We screen 17 crystals of three elements for a basal-plane phonon-limited hole mobility at 300 K of 144.63 cm²/(V s), within 9.00 cm²/(V s), calculating one candidate after another with PBEsol in Quantum ESPRESSO. Mobilities combine HSE06 bands (VASP) with GGA electron–phonon couplings (Quantum ESPRESSO). The table lists the effective hole mass of the candidates, taken from earlier calculations.

```
candidate         hole mass (mₑ)
Al2AsP (P3m1)               0.33
ScAlN2 (P-4m2)              1.86
CdZnS2 (R3m)                0.33
ScGaN2 (R3m)                0.83
MgAl2C2 (P-3m1)             0.61
Zr2SN2 (P-3m1)              0.41
B3AsN2 (I-4m2)              0.39
LiBC (P6_3/mmc)             0.60
GaAlP2 (P3m1)               0.32
NaSbN2 (R-3m)               1.74
YTlS2 (R-3m)                0.31
Ca2ZnN2 (I4/mmm)            0.77
TiSi3C4 (P-4m2)             0.65
BPSe4 (I-4)                 0.37
ZnSiN2 (P3m1)               0.64
Ga2InN3 (I-4m2)             0.22
Cd2TeS (P-4m2)              0.14
```

The choice is guided by earlier results for crystals of three elements: where the effective hole mass is larger, the basal-plane phonon-limited hole mobility at 300 K is mostly lower.

First, B3AsN2 is calculated: 121.16 cm²/(V s).

The result is too low. Next is Ga2InN3, whose effective hole mass is smaller (0.22 mₑ), giving 104.22 cm²/(V s).

The rule of thumb fails for Ga2InN3, whose result moved away from the target. So the effective hole mass alone does not determine the outcome. The search continues. To raise the result, Cd2TeS is chosen for its smaller effective hole mass of 0.14 mₑ. It gives 142.08 cm²/(V s).

The result meets the target of 144.63 cm²/(V s) within tolerance, and the search ends with this crystal after three runs.